This search looked for the pressure that brought the lattice parameter a of LiBr (rock salt) to 5.049 Å, within 0.030 Å, using PET-OMAD-S calculations in UPET. No runs were possible at settings other than 0, 5, 10, 15 and 20 GPa.

At 0 GPa, the first result was 5.411 Å. The value so far was too high. Since pressure usually shortens the lattice parameters, the next run used 10 GPa, which gave 5.037 Å. The result matched the target of 5.049 Å within the tolerance, and no further runs were made.